Among 11 crystals of two elements, one with a minimum direct gap of 11.2 eV, within 0.4 eV, is sought. The minimum direct gap is obtained with G0W0@PBE in VASP, one candidate per run. The calculations use geometries relaxed earlier with PBEsol.

Each candidate's mean atomic mass is known beforehand and is given in the table below.

| candidate | mean atomic mass (u) |
|---|---|
| OsGe (P2_13) | 131.43 |
| CO2 (P4_12_12) | 14.67 |
| MgI2 (P6_3/mmc) | 92.70 |
| Si5Ge (I-4m2) | 35.51 |
| CaS (rock salt) | 36.07 |
| Cu2Se (Pn-3m) | 68.69 |
| MgTe (rock salt) | 75.95 |
| TiO2 (P3_221) | 26.62 |
| BeF2 (fluorite) | 15.67 |
| CaF2 (fluorite) | 26.02 |
| CO2 (C2/c) | 14.67 |

The candidates are crystals of two elements. For such crystals of two elements, earlier results link a higher mean atomic mass with a smaller minimum direct gap in most cases. The choice relies on this link. For the first candidate, MgI2, the minimum direct gap comes out as 3.3 eV. Since the value is below the target, a crystal with a lower mean atomic mass is chosen next. This is BeF2 (15.67 u), which gives 11.0 eV. This is within the tolerance. The search ends after two runs with this crystal.